## Steering the volume per atom of CrW3O12 (Cm) with the biaxial strain in the (001) plane

At what biaxial strain in the (001) plane does the volume per atom of CrW3O12 (Cm) reach 14.089 Å³, within 0.020 Å³? Calculations with PBEsol in VASP answer the question. The calculations could be run only at 0, +1, +2 and +3 %.

At +2 %, the first calculation yields 13.896 Å³. The result is too low. Basic physics says that stretching a crystal usually gives it more volume. This makes +3 % the sensible next setting. It returns 14.095 Å³. That counts as a match for 14.089 Å³. The search stops after two runs. By interpolation, the value would hit 14.089 Å³ exactly at roughly +2.97 %.